To find which of 14 films with (110) faces reached an ionisation energy of 6.08 eV, within 0.20 eV, candidates were calculated singly with HSE06 in VASP. Before these calculations, the crystal structures had been relaxed with PBE. For each candidate, the band gap was known from previous calculations. These values are collected in the following table.

```
candidate         crystal structure                     film  band gap (eV)
InSb(110)               zinc blende                    9.4 Å           1.29
RbKAu2(110)                 Heusler                   14.5 Å           0.66
BeS(110)                zinc blende                   15.5 Å           3.77
CsH(110)                  CsCl type                    5.4 Å           2.75
Ba2S3(110)                   I4_1md                    6.5 Å           2.70
YSc2InN4(110)                     –  10 Å, In at the surface           1.01
Ga2BiSb(110)                  I-42d                    8.9 Å           0.80
SiS2(110)                     I-42d                   13.4 Å           3.52
PbS(110)                  rock salt                    4.3 Å           2.47
AlN(110)                zinc blende                    4.7 Å           2.76
LaYSc2In2N6(110)                  –  10 Å, La at the surface           1.28
BAs(110)                zinc blende                   20.4 Å           1.04
TiSnO4(110)                  I4_1md                    9.5 Å           3.86
SiGe(110)               zinc blende         15.8 Å, H-capped           1.53
```

Previous calculations on films with (110) faces had shown a tendency for the ionisation energy to be higher when the band gap was larger. That tendency guided which candidate came next.

SiGe(110) was calculated first. Its ionisation energy came to 4.83 eV. The value was too low, pointing to a larger band gap. The next candidate, PbS(110) with 2.47 eV, gave 5.29 eV. With the result too low, the next pick was AlN(110), whose band gap was larger at 2.76 eV. It gave 5.99 eV. This was the crystal in question, since its value lay within the tolerance of the target.